The minimum direct gap of LaLuO3 (P3m1) is to be brought to 6.142 eV, within 0.008 eV, by adjusting the biaxial strain in the (11-20) plane. Each run is an HSE06@PBE calculation in GPAW. Before these calculations, the structures were relaxed with r2SCAN. Results can be obtained at -1.6, -0.8, 0, +0.8 and +1.6 % and at no other setting.

The initial run is made at +1.6 % and gives 5.940 eV. The search began at the end of the range. That first value was too low. So the remaining settings all lie on one side. Next comes +0.8 %, which gives 6.022 eV.

A straight line through the last two runs reaches the target at about -0.37 %. The nearest available setting, 0 %, gives 6.095 eV. The straight line through the two most recent results meets the target at about -0.52 %. The nearest possible setting is -0.8 %, and it gives 6.138 eV. The result meets the target within the tolerance, and the search stops here, after four runs.